A crystal with a prescribed density from among crystals that contain sulfur

Among 11 crystals that contain sulfur, I looked for one with a density of 4.322 g/cm³ within 0.080 g/cm³, calculating the density with MACE-MPA-0 in MACE 0.3.16 for one candidate at a time.

The mean atomic mass of each candidate is already known and is listed in the table below.

```
candidate    structure  mean atomic mass (u)
SrSeS             Cmmm                    66
Sn3Se2S          P-3m1                    91
Be2Cd2TeS3        P3m1                    58
Y4SO5         P2_12_12                    47
Be4TeS7          F-43m                    32
Zn2Hg2SeS3         R3m                    88
MgZnCd2S2O2       Amm2                    51
MgPbS2          P4/mmm                    74
CuAg2AsS4          I-4                    60
SiGeSn2S8         Imm2                    50
MgPbS2            P3m1                    74
```

I chose candidates using a trend seen in earlier results for crystals that contain sulfur: those with a higher mean atomic mass mostly also have a higher density. My first calculation was for Zn2Hg2SeS3, giving 6.006 g/cm³. With the result too high, I selected Be2Cd2TeS3, which has a lower mean atomic mass of 58 u. It yielded 4.491 g/cm³. A linear estimate from the last two results places the target near a mean atomic mass of 55 u. The nearest remaining candidate is MgZnCd2S2O2, with 51 u, which gave 4.328 g/cm³. This agrees with 4.322 g/cm³ within the tolerance, so no further candidates needed to be examined.